Using MACE-MPA-0+D3(BJ) in MACE, we calculate the surface energy of 12 films with (11-20) faces one by one until a value of 0.5 J/m², within 0.1 J/m², is found.

We begin from the mean nearest-neighbour distance of the candidates, taken from earlier calculations and given in the table that follows.

| candidate | crystal structure | film | mean nearest-neighbour distance (Å) |
|---|---|---|---|
| CdSnO3(11-20) | R-3 | 8.2 Å | 2.0819 |
| LiNbO2(11-20) | P6_3/mmc | 5.7 Å | 2.0069 |
| ScGaN2(11-20) | P3m1 | 5.1 Å | 1.9304 |
| GaIn2P3(11-20) | P3m1 | 4.1 Å | 2.4084 |
| Al2CO(11-20) | P-6m2 | 6.9 Å | 1.9273 |
| K2BrCl(11-20) | R-3m | 6.8 Å | 3.1532 |
| LaYO3(11-20) | P3m1 | 7.6 Å | 2.2340 |
| Al3InSb3As(11-20) | R3m | 8.7 Å | 2.5833 |
| Li2NbSbO6(11-20) | R-3 | 10.3 Å | 1.9366 |
| BaHgO2(11-20) | R-3m | 8.4 Å | 2.1391 |
| InP(11-20) | wurtzite | 8.4 Å | 2.5247 |
| Al2SbAs(11-20) | P3m1 | 4.2 Å | 2.4828 |

To guide the choice, we rely on earlier results for films with (11-20) faces: in these, a larger mean nearest-neighbour distance is mostly found together with a lower surface energy.

The first candidate is LaYO3(11-20). Its surface energy is 1.4 J/m². Since the value is too high, we choose K2BrCl(11-20), which has a larger mean nearest-neighbour distance of 3.1532 Å. The calculation yields 0.4 J/m². This crystal therefore meets the target of 0.5 J/m² within the tolerance, and the search ends after two runs.